# A search over biaxial strain in the (0001) plane for the wanted density of ZrMoN2 (P-6m2)

The goal is a density of 8.301 g/cm³ for ZrMoN2 (P-6m2), within 0.008 g/cm³. We look for the biaxial strain in the (0001) plane that gives it. The runs use PBEsol in VASP. There are runs at -1, -0.5, 0, +0.5 and +1 %. Those are the only settings we can use.

First try: -0.5 %. That gives 8.374 g/cm³. Right now we are too high. From physics, stretching a crystal usually lowers its density. So the next run should use +0.5 %. That run gives 8.296 g/cm³. This meets the target 8.301 g/cm³ within the tolerance. No more runs are needed. Interpolating between the runs, exactly 8.301 g/cm³ would come at about +0.436 %.